This search targets an ionisation energy of 5.0 eV (within 0.1 eV) among 13 films with (11-20) faces that contain oxygen. I calculate candidates one by one with LDA in CP2K 2026.2. Before these calculations, I relaxed the crystal structures with a different method, PBEsol. From earlier calculations, I have the following values of band gap for the candidates.

| candidate | crystal structure | film | band gap (eV) |
|---|---|---|---|
| InCuO2(11-20) | P6_3/mmc | 6.6 Å | 0.283 |
| ScZnInO4(11-20) | R3m | 8.5 Å | 1.825 |
| ZnGeO3(11-20) | R-3 | 5.0 Å | 1.969 |
| Y2ScAlO6(11-20) | P-6m2 | 3.5 Å | 3.525 |
| Zn3CdO4(11-20) | P3m1 | 8.2 Å | 0.932 |
| GaInCu2O4(11-20) | P-3m1 | 7.8 Å | 0.210 |
| AlAgO2(11-20) | R-3m | 7.2 Å | 1.412 |
| ScAlO3(11-20) | R3c | 10.1 Å | 3.787 |
| MgPbO3(11-20) | R3c | 8.1 Å | 0.650 |
| ZnCdO2(11-20) | P3m1 | 10.1 Å | 0.627 |
| PbSbAsO6(11-20) | P312 | 10.3 Å | 2.343 |
| YAlO3(11-20) | R-3c | 7.9 Å | 3.912 |
| YScO3(11-20) | R3c | 11.1 Å | 3.605 |

Among films with (11-20) faces that contain oxygen, a larger band gap has mostly gone with a higher ionisation energy in earlier results, and I rely on this to choose among the candidates.

I begin with ScAlO3(11-20) and find an ionisation energy of 7.0 eV. With the result above the target, I move to InCuO2(11-20), whose band gap of 0.283 eV is smaller. The calculation gives 5.1 eV. This crystal matches the target of 5.0 eV within the tolerance, so it is the one I was looking for. The search took two runs.